Adjustment of the density of SnPb2SeS2 (I4/mmm) by variation of the biaxial strain in the (001) plane

The density of SnPb2SeS2 (I4/mmm) is to be brought to 6.806 g/cm³, within 0.020 g/cm³, by choice of the biaxial strain in the (001) plane. Runs at several settings are calculated with PET-OMat-S in UPET. Runs may be carried out at -0.75, 0, +0.75 and +1.5 %, and at no other settings.

The first run is made at -0.75 %, and 6.942 g/cm³ is obtained. It is known that stretching a crystal usually lowers its density. With the current value too high, the search was therefore moved to +0.75 %, which gave 6.761 g/cm³. As the target is bracketed by -0.75 % and +0.75 %, the run at 0 % is made next. It gives 6.849 g/cm³. Since no setting lies between 0 % and +0.75 %, and neither of their results is within the tolerance of the target, the search stops here. The target of 6.806 g/cm³ is bracketed by the two results. The closest result is 6.849 g/cm³, at 0 %, and a straight-line estimate gives about +0.37 % for 6.806 g/cm³.